Calculations with PBEsol in Quantum ESPRESSO 7.5 were made for one candidate after another, to find among 13 gallium-doped crystals one with a substitution energy of 3.73 eV within 0.20 eV.

The following table gives the change in volume per atom of the candidates, as found in earlier calculations.

| candidate | crystal structure | defect | change in volume (%) |
|---|---|---|---|
| CaGeN2 | I-42d | Ga-doped, cell of 32 atoms | -0.139 |
| BeF2 | P6_222 | Ga-doped, cell of 27 atoms | 2.790 |
| ZnSiO3 | R32 | Ga-doped, cell of 40 atoms | 1.564 |
| CaHg | CsCl type | Ga-doped, cell of 32 atoms | -0.389 |
| MgZn2O3 | P3m1 | Ga-doped, cell of 36 atoms | 0.689 |
| AlF3 | R-3c | Ga-doped, cell of 32 atoms | 0.669 |
| SiGe3 | P6_3mc | Ga-doped, cell of 32 atoms | -0.067 |
| ScAlN2 | P-3m1 | Ga-doped, cell of 48 atoms | 0.480 |
| TiCdAg2O4 | P-3m1 | Ga-doped, cell of 32 atoms | -0.155 |
| InPt3 | Cu3Au type | Ga-doped, cell of 32 atoms | -0.896 |
| Ti3Al | P6_3/mmc | Ga-doped, cell of 24 atoms | -0.438 |
| Ge2SiN4 | I-42d | Ga-doped, cell of 28 atoms | 0.779 |
| CdAs2 | I4_122 | Ga-doped, cell of 24 atoms | -0.802 |

Among gallium-doped crystals, a larger change in volume per atom had mostly gone with a higher substitution energy in earlier results, and the candidates were chosen accordingly.

The first candidate, Ga-doped CaHg, gave a substitution energy of 0.33 eV.

Since the value was below the target, the search moved to a larger change in volume per atom with Ga-doped ZnSiO3, at 1.564 %, which gave 3.60 eV.

This was the crystal that had been looked for, and the search ended.